The biaxial strain in the (001) plane is varied until the volume per atom of Cd2Sb2O7 (Fd-3m), calculated with PBE in VASP 6.6.1, lies within 0.02 Å³ of 12.63 Å³. The choice is limited to -3, -2, -1 and 0 %, since runs are possible only there.

Starting at -1 %, the value is 12.80 Å³. The value so far is too high. Since stretching a crystal usually gives it more volume, the next setting is -3 %, which gives 12.49 Å³. The last two runs, joined by a straight line, point to about -2.1 %. At -2 %, the nearest available setting, the value is 12.64 Å³. The result is within the tolerance, and no further run is needed.